Which pressure brings the lattice parameter a of NbFeSb (half-Heusler) to 5.827 Å within 0.006 Å? Runs with PBEsol in VASP 6.6.1 answer this. The available settings are 0, 3, 6 and 12 GPa. No other settings can be run.

First run: 0 GPa, giving 5.888 Å. Because pressure usually shortens the lattice parameters, a result that is too high calls for a move toward 3 GPa. That run gives 5.857 Å. A linear estimate from the last two runs points to about 5.9 GPa. We run the nearest setting, 6 GPa, and get 5.828 Å. The run at 6 GPa gives 5.828 Å, which meets the target of 5.827 Å. In all, three runs were needed.